## Which of the crystals that contain oxygen reaches the wanted density?

We search 12 crystals that contain oxygen for one with a density of 3.844 g/cm³, within 0.100 g/cm³, and calculate each candidate in turn with PBE+D3 in SIESTA. We start from the mean atomic mass, already known for all candidates:

| candidate | structure | mean atomic mass (u) |
|---|---|---|
| CdSnO3 | R32 | 55.8 |
| Rb2PbO3 | Cmcm | 71.0 |
| CaSbAsO6 | P312 | 37.0 |
| MgZnSiGeO6 | R3 | 28.6 |
| La2O3 | P-3m1 | 65.2 |
| Al2O3 | R-3c | 20.4 |
| BaSrO4 | Pmmn | 48.2 |
| Li4Se6CO | P31m | 44.1 |
| AlGaO3 | R3c | 28.9 |
| Mg2Zn4CdSnO8 | P1 | 41.8 |
| CsRbO2 | Pmmn | 62.6 |
| Si2SnS2O4 | P1 | 33.7 |

Among crystals that contain oxygen, a higher mean atomic mass mostly goes with a higher density, according to earlier results. This guides which candidate we try.

We begin with CdSnO3 and obtain a density of 6.878 g/cm³. The result is too high. Next comes Al2O3, whose mean atomic mass is lower at 20.4 u, and it yields 3.901 g/cm³. This is the crystal we look for, and no further candidates are needed.